A target minimum direct gap among crystals of space group P2/m that contain oxygen

Question: which of 9 crystals of space group P2/m that contain oxygen has a minimum direct gap of 2.98 eV, within 0.10 eV? The minimum direct gap is calculated with PBE0@PBE in GPAW, one candidate at a time. The geometries used here were relaxed with PBE beforehand.

Below, the mean atomic mass of each candidate, known in advance.

```
candidate  mean atomic mass (u)
HfCd4SnO8                  62.5
ZrSi2GeO8                  29.0
Si3GeO8                    23.7
AlGaSnO5                   36.9
Mg7ZnO8                    22.7
Y4AsClO4                   53.0
GaInSnO5                   47.9
HfSi3O8                    32.6
Y4PClO4                    48.6
```

Among crystals of space group P2/m that contain oxygen, those whose mean atomic mass is higher have mostly shown a smaller minimum direct gap in earlier results. The search uses this as a guide.

The search starts with Y4AsClO4, which gives 2.67 eV. Since the result falls short of the target, the next candidate is chosen with a lower mean atomic mass. This is Y4PClO4, with a mean atomic mass of 48.6 u, and its calculation yields 3.07 eV. That matches the target of 2.98 eV, so this is the crystal sought, found after two runs.